The search looks for the strain along [100] under uniaxial stress that brings the band gap of Ba2TiPbO6 (Pmm2) to 0.635 eV within 0.005 eV, using r2SCAN calculations in VASP. Runs are possible only at -3.6, -2.4, -1.2 and 0 %.

At −3.6 %, the first calculation gives 0.711 eV. The value from the first run, made at an end of the range, is too high. The settings left all lie on one side. The next run uses −1.2 % and yields 0.637 eV. The result lies within the tolerance of the target, and the search stops after two runs.